# Matching a required bulk modulus within crystals of space group Cmcm

Among 11 crystals of space group Cmcm, I looked for one with a bulk modulus of 60.9 GPa to within 6.0 GPa, running MACE-MPA-0 in MACE 0.3.16 on one candidate after the other. Earlier calculations give the volume per atom for every candidate, listed below.

```
candidate  volume per atom (Å³)
HfVH3                       8.5
CsLuCdS3                   29.1
Al3SbAs2                   20.0
SrPbO3                     15.0
CoNi2B3                     7.9
Al3Sb2As                   21.7
ThFe2SiC                   14.1
RbCaYTe3                   39.6
EuRh2SiAs                  18.0
YRe2GeC                    16.2
BaZr2SnO6                  15.4
```

In earlier results for crystals of space group Cmcm, the volume per atom and the bulk modulus mostly move in opposite directions. A larger volume per atom therefore points to a lower bulk modulus, and that guides the choice.

The search begins with ThFe2SiC, which gives 150.6 GPa. To bring the value down, the next candidate has a larger volume per atom: CsLuCdS3 (29.1 Å³). The result is 23.0 GPa. A linear estimate from the last two points places the target near a volume per atom of 24.6 Å³. The nearest candidate left is Al3Sb2As (21.7 Å³), which gives 57.4 GPa. That matches the target within the tolerance, so the search stops with this crystal.